Identifying a crystal with a set band gap among crystals of four elements

Using VASP 6.6.1 with PBE0, band gap is calculated candidate by candidate to find which of 11 crystals of four elements reaches 3.923 eV within 0.200 eV. Geometry relaxation had been carried out with PBEsol before these calculations.

Each candidate's mean atomic mass, available beforehand, is tabulated below.

```
candidate,structure,mean atomic mass (u)
Sc2AlInO6,R3,33
Sr2ZrHfO6,I4/m,54
Zn4TeSe2S,P3m1,72
In6SbAs2P3,P3m1,88
AlGaCu2O4,P312,36
Zn3Hg3TeSe5,P31m,110
BaZrGe2O7,Imma,44
TiSnPb2O6,Fm-3m,68
NaLi3Cr2O8,C2/m,20
Ba3Ti2SnO9,P4/mmm,51
Mg4SiGeO8,F-43m,23
```

For crystals of four elements, earlier results show that a higher mean atomic mass mostly goes with a smaller band gap. This trend guides the choice of the next candidate.

Starting with In6SbAs2P3 yields 0.411 eV.

Since the value is too low, AlGaCu2O4 is tried next, having a lower mean atomic mass of 36 u. It yields 3.739 eV.

This identifies the crystal sought, which concludes the search.